Screening crystals that contain gallium for a given shear modulus

We now ask which of 12 crystals that contain gallium has a shear modulus of 51.50 GPa, within 2.00 GPa. The shear modulus is calculated with SevenNet-l3i5 in SevenNet, one candidate at a time.

The following table gives the formation energy for each candidate, as obtained in earlier calculations.

```json
[
  {"candidate": "Ga2InBiO6 (R-3)", "formation energy (eV/atom)": -1.53},
  {"candidate": "MgAlGaO4 (Imma)", "formation energy (eV/atom)": -2.55},
  {"candidate": "La3GaO (Pm-3m)", "formation energy (eV/atom)": -1.43},
  {"candidate": "AlGa2In2As5 (Cm)", "formation energy (eV/atom)": -0.33},
  {"candidate": "AlGa3Cu4O8 (P-3m1)", "formation energy (eV/atom)": -1.51},
  {"candidate": "GaBiO3 (P6_3/mmc)", "formation energy (eV/atom)": -1.45},
  {"candidate": "Na3Sc3Ga2N6 (P-6)", "formation energy (eV/atom)": -0.58},
  {"candidate": "Al2GaInSe6 (R3)", "formation energy (eV/atom)": -0.57},
  {"candidate": "Sc2GaInS6 (R3)", "formation energy (eV/atom)": -1.17},
  {"candidate": "Al2GaIn5P8 (Fmm2)", "formation energy (eV/atom)": -0.36},
  {"candidate": "GaAlSb2 (P4/mmm)", "formation energy (eV/atom)": 0.02},
  {"candidate": "LuGaIn2O6 (R3)", "formation energy (eV/atom)": -2.12}
]
```

In earlier results for crystals that contain gallium, crystals whose formation energy is higher mostly have a shear modulus that is lower. This gives us a reasonable order in which to try the candidates.

We start the search with Al2GaInSe6 and obtain 10.70 GPa. This is too low, so we turn to a crystal with a lower formation energy: LuGaIn2O6, whose formation energy is -2.12 eV/atom. It gives 64.61 GPa. A linear estimate gives a formation energy of about -1.74 eV/atom. Among the remaining candidates, Ga2InBiO6 comes closest at -1.53 eV/atom. It gives 52.45 GPa. Since this falls within the tolerance, this crystal is the answer, found after three runs.